This section looks for the biaxial strain in the (100) plane that gives Fe3Co2Ni (P4/mmm) a strain normal to the plane of -1.7 %, within 0.2 %. All runs use EAM in LAMMPS 22 Jul 2025. Calculations are available only at -1, -0.5, +0.5 and +1 %.

A first calculation at -1 % yields 1.6 %. A result that is too high calls for a change of setting. The change is chosen because a crystal that is stretched in a plane usually gets thinner across it. +0.5 % is taken next. It yields -0.8 %.

A linear estimate from the last two runs puts the target near +1.06 %. The closest setting that can be used is +1 %. The run there gives -1.6 %. The tolerance is met. The search took three runs in total.